Searching crystals that contain tellurium for a given band gap

Which of 13 crystals that contain tellurium has a band gap of 3.41 eV, within 0.10 eV? We calculate the band gap with PBE0 in the unnamed code, one candidate at a time. A relaxation with PBEsol precedes these calculations and fixes the crystal structures. We know the mean atomic mass of all candidates in advance, as the table below shows.

```
candidate,mean atomic mass (u)
Zn5TeSe4 (I-4m2),77.04
YTlTe2 (I4/mcm),137.12
MgZnTe2 (R3m),86.22
Cd6TeSe5 (P3m1),99.74
Pb6TeSe5 (P-6m2),147.14
Pb5Te2Se2S (R3m),148.12
K2BiSbTe4 (C2/m),114.92
Na2Cu2TeO6 (C2/m),36.06
Mg5TeSe4 (I-4m2),56.50
ScTlTe2 (I4/mcm),126.13
Li2Cu2TeO6 (C2/m),33.14
InTlTe5 (C2),136.74
W3TeO12 (Pmm2),54.44
```

The choice of the next candidate follows a trend seen in earlier results for crystals that contain tellurium: a higher mean atomic mass mostly comes with a smaller band gap.

The first candidate is Pb5Te2Se2S, and its band gap comes out as 1.36 eV. This result is too low, so we turn to a crystal with a lower mean atomic mass: MgZnTe2, whose mean atomic mass is 86.22 u. It gives 3.11 eV. Drawing a straight line through the two latest results, we expect the target at a mean atomic mass of roughly 75.61 u. Zn5TeSe4, with 77.04 u, lies nearest among the rest. It yields 2.82 eV. The rule of thumb fails for Zn5TeSe4, whose result lies further from the target. The mean atomic mass therefore does not determine everything, and we carry on. Since the result falls short of the target, the next candidate has a lower mean atomic mass. We take Mg5TeSe4 (56.50 u) and find 3.49 eV. The result meets the target of 3.41 eV, so this crystal is the one sought.